A target band gap among crystals of space group Fm-3m

Which of 13 crystals of space group Fm-3m has a band gap of 2.34 eV, within 0.30 eV? We calculate band gap for one candidate at a time, at the PBEsol level with FLEUR. Geometry relaxation had been carried out with LDA before these calculations. Below, the candidates are listed with their known mean atomic mass.

| candidate | mean atomic mass (u) |
|---|---|
| FePb2I6 | 136.8 |
| SrCaTi2O6 | 31.9 |
| Ga3Te | 84.2 |
| Cs2KYF6 | 50.8 |
| BaSrTi2O6 | 41.7 |
| SrHf2PbO6 | 74.8 |
| Tl2TeCl6 | 83.2 |
| LiAg7 | 95.3 |
| CsTlCl3 | 88.7 |
| Ba2ZrTiO6 | 51.0 |
| Mo3Te | 103.9 |
| Cs2RbYF6 | 55.4 |
| SrZr2PbO6 | 57.3 |

Earlier results for crystals of space group Fm-3m indicate that those with a higher mean atomic mass mostly have a smaller band gap, which is used to guide the search.

For Cs2KYF6, the first candidate, the calculated band gap is 7.00 eV.

A higher mean atomic mass is needed, and Mo3Te (103.9 u) is calculated next, returning 0.00 eV.

From a straight line through the two latest points, the target lies near a mean atomic mass of 86.1 u. We calculate Ga3Te, at 84.2 u, and obtain 0.00 eV.

Since the value is too low, SrZr2PbO6 is tried next, having a lower mean atomic mass of 57.3 u. It yields 3.02 eV.

Next is SrHf2PbO6, whose mean atomic mass of 74.8 u is higher. Its result is 3.18 eV.

The result for SrHf2PbO6 moved away from the target, against the rule of thumb, so mean atomic mass is not the only factor. The search continues. Since the value is too high, Tl2TeCl6 is tried next, having a higher mean atomic mass of 83.2 u. It yields 2.18 eV.

Matching the target of 2.34 eV, this crystal is the one sought, found after six runs.